## Screening crystals of space group C2/m for a target formation energy

Using PBE in GPAW, candidates from 9 crystals of space group C2/m are calculated one after another to find a formation energy of -1.491 eV/atom, within 0.100 eV/atom.

For every candidate, the known mean atomic mass is given in the following table.

| candidate | mean atomic mass (u) |
|---|---|
| In2Ag3Sn2 | 113.0 |
| Hf3CN2 | 95.9 |
| Sr2TaSnO6 | 57.1 |
| Ca6AlAu | 58.1 |
| Co2Cu | 60.5 |
| ZrZnO3 | 40.9 |
| TiW2 | 138.5 |
| YScAlN3 | 33.8 |
| Zr2TiN3 | 45.4 |

Earlier results for crystals of space group C2/m show that those with a higher mean atomic mass mostly have a higher formation energy, and this guides the choice.

Starting with In2Ag3Sn2, the calculation gives 0.033 eV/atom. Too high. Next comes Co2Cu, whose mean atomic mass is lower, at 60.5 u, and its result is 0.129 eV/atom. Against the rule of thumb, Co2Cu takes the result further from the target. The mean atomic mass alone does not decide, and the search goes on. Since the result is above the target, the next candidate has a lower mean atomic mass. The choice is YScAlN3 (33.8 u), which gives -1.429 eV/atom. This meets the target: YScAlN3 gives -1.429 eV/atom, after three runs in all.